## The biaxial strain in the (010) plane that gives Be3HgSe2S2 (Pmm2) a chosen volume per atom

Task: find the biaxial strain in the (010) plane at which the volume per atom of Be3HgSe2S2 (Pmm2) reaches 17.68 Å³, within 0.05 Å³. Calculations with PBEsol in GPAW answer this. The available settings are -2, -1, 0, +1 and +2 %, and nothing in between can be run.

The first run, at 0 %, gives 18.05 Å³. So far the result is too high, and stretching a crystal usually gives it more volume. That points to -1 %, which gives 17.82 Å³.

By a linear estimate, the target lies near -1.6 %. The next run uses the nearest setting, -2 %, and returns 17.59 Å³. Between -2 % and -1 %, two neighbouring settings, the result passes 17.68 Å³. Neither is close enough. -2 % is nearest, with 17.59 Å³. By a straight line, the target would be reached at about -1.6 %.

Listed here in chronological order are all the runs just described.

| strain (%) | volume per atom (Å³) |
|---|---|
| 0 | 18.05 |
| -1 | 17.82 |
| -2 | 17.59 |